## Effect of pressure on the mean nearest-neighbour distance of Al2NiRh (P4/mmm)

The target is a mean nearest-neighbour distance of 2.5155 Å for Al2NiRh (P4/mmm), within 0.0010 Å. To find the pressure that gives it, runs with PBE in GPAW were made. Calculations can only be run at 0, 1.5, 3, 4.5 and 6 GPa.

The search begins at 0 GPa, which gives 2.5431 Å. Because pressure usually brings the atoms closer together, a value that is too high calls for a move toward 1.5 GPa. The run there gives 2.5358 Å. The last two runs, joined by a straight line, point to about 5.7 GPa. Taking the nearest setting, 6 GPa, gives 2.5152 Å. With this, the search is complete after three runs.